Among 9 crystals that contain silicon, I looked for one with a band gap of 5.31 eV, within 0.20 eV, calculating the band gap with PBE0 in VASP 6.6.1 for one candidate at a time. For the structures themselves, I relied on an earlier relaxation with r2SCAN. Each candidate's mean atomic mass, known in advance, is given below:

| candidate | mean atomic mass (u) |
|---|---|
| WMo2Si6 (C222) | 60.5 |
| Sc3Si2N3O4 (I-4m2) | 24.8 |
| SiCO4 (P321) | 17.3 |
| ZrSi2GeO8 (P3m1) | 29.0 |
| TiSi2GeO8 (P3m1) | 25.4 |
| Ti4PdPt3Si4 (P-43m) | 83.0 |
| ZnSiSbAs (I2_12_12_1) | 72.5 |
| ZrSiC2 (R3m) | 35.8 |
| HfSi2GeO8 (P3m1) | 36.3 |

For crystals that contain silicon, earlier results indicate that the band gap is mostly smaller where the mean atomic mass is higher. The choice of candidates followed this. The first candidate was ZrSiC2, for which the band gap came out as 2.41 eV. This value is too low. A lower mean atomic mass was called for, so I chose SiCO4, at 17.3 u, which gave 8.63 eV. The result being too high, the next candidate was TiSi2GeO8, which has a higher mean atomic mass (25.4 u). It gave 6.97 eV. As the value was too high, I moved to ZrSi2GeO8, whose mean atomic mass of 29.0 u is higher. It gave 6.59 eV. I regret that the search ended without finding a crystal that meets the requirement. By the rule that guided it and by the results obtained, the mean atomic mass of the wanted crystal should fall between 29.0 u and 35.8 u. No untried candidate lies in that interval. Of all the crystals computed, ZrSi2GeO8 came closest, with 6.59 eV.